We search among 9 crystals that contain gallium for one with a band gap of 2.291 eV. A difference of 0.100 eV is allowed. Each candidate is calculated in turn with M06-SX in VASP 6.6.1. The crystal structures were relaxed beforehand with r2SCAN. We start from the mean atomic mass, which is known for all candidates:

| candidate | structure | mean atomic mass (u) |
|---|---|---|
| GaN | wurtzite | 41.9 |
| GaSe | zinc blende | 74.3 |
| Be2GaCuS4 | I-42m | 34.9 |
| GaCuHg2Se3S | Cc | 100.4 |
| GaCuHg2Se3S | P1 | 100.4 |
| GaSe | P6_3/mmc | 74.3 |
| NbGaO4 | I-4m2 | 37.8 |
| GaSe | rock salt | 74.3 |
| GaBAsP | R3m | 46.6 |

The mean atomic mass helps us here. In earlier results for crystals that contain gallium, crystals with a higher mean atomic mass mostly had a smaller band gap.

1. We start with GaN. The result is 3.578 eV.
2. This lies above the target. So we move to a higher mean atomic mass. GaSe (zinc blende) has 74.3 u and gives 0.000 eV.
3. The straight line through the last two results reaches the target at a mean atomic mass of about 53.6 u, and GaBAsP (46.6 u) is closest among those left. It gives 0.711 eV.

This search finds no crystal. The results so far suggest a mean atomic mass between 41.9 u and 46.6 u. The rule of the search suggests the same. But no candidate left to try lies in that range. Of all results, GaN came closest, at 3.578 eV.